We look for a crystal among 9 crystals that contain sulfur with an effective electron mass of 0.25 mₑ, to within 0.02 mₑ. Each candidate is calculated separately, using mBEEF in VASP 6.6.1. Before these calculations, the structures had been relaxed with HSE06.

The table below lists the minimum direct gap of every candidate, as known from earlier calculations.

```
candidate   structure  minimum direct gap (eV)
GaCuS2           R-3m                      1.8
AlCuS2           R-3m                      2.5
Cu2SiSeS2        Imm2                      0.7
In2S3              Cc                      2.3
YCuS2            R-3m                      2.8
AgSbS            Pnma                      0.5
ZnHg2PbS4         R3m                      0.9
ScCuS2           R-3m                      2.3
Zn2Cd2SeS3        R3m                      1.9
```

Among crystals that contain sulfur, a larger minimum direct gap has mostly gone with a larger effective electron mass in earlier results, and the search uses this to choose the next candidate.

Our first calculation, for ScCuS2, gives an effective electron mass of 0.85 mₑ.

That is too high, so the next candidate has a smaller minimum direct gap: AgSbS, with 0.5 eV. It gives 0.09 mₑ.

The linear estimate from the last two results is a minimum direct gap of about 0.9 eV. We take ZnHg2PbS4, the nearest candidate left with 0.9 eV, and obtain 0.18 mₑ.

Since the value is too low, we pick GaCuS2, whose minimum direct gap is larger at 1.8 eV. The calculation gives 0.34 mₑ.

After four runs, the workflow stops without finding a suitable crystal. The earlier results and the search rule point to a minimum direct gap between 0.9 eV and 1.8 eV. No candidate left to try lies in that interval, and the nearest value we obtained was 0.18 mₑ, for ZnHg2PbS4.